Using PBEsol in VASP, we search 9 crystals of space group I-4 that contain oxygen for one with a Grüneisen parameter of 0.464, allowing a deviation of 0.040. Candidates are calculated one at a time. The table below collects the bulk modulus of the candidates, taken from earlier calculations.

<table>
<tr><th>candidate</th><th>bulk modulus (GPa)</th></tr>
<tr><td>AlPO4</td><td>18.7</td></tr>
<tr><td>BaMo2PbO8</td><td>69.1</td></tr>
<tr><td>Ca2WMoO8</td><td>82.0</td></tr>
<tr><td>BAsO4</td><td>51.9</td></tr>
<tr><td>BeSO4</td><td>31.7</td></tr>
<tr><td>WMoPb2O8</td><td>74.6</td></tr>
<tr><td>SiGeO4</td><td>26.1</td></tr>
<tr><td>Ba2WMoO8</td><td>63.5</td></tr>
<tr><td>Sr2WMoO8</td><td>71.9</td></tr>
</table>

We can narrow the search with a trend seen in earlier results for crystals of space group I-4 that contain oxygen: those with a higher bulk modulus mostly also have a larger Grüneisen parameter.

1. A first calculation for Sr2WMoO8 gives 1.172.
2. That is too high. Moving to a lower bulk modulus, we take BeSO4, whose bulk modulus is 31.7 GPa. Its result is 0.634.
3. The linear estimate from the last two results is a bulk modulus of about 19.0 GPa. The closest remaining candidate is AlPO4, with 18.7 GPa, and it yields 0.493.

With a result this close to 0.464, this crystal is the answer, found after three runs.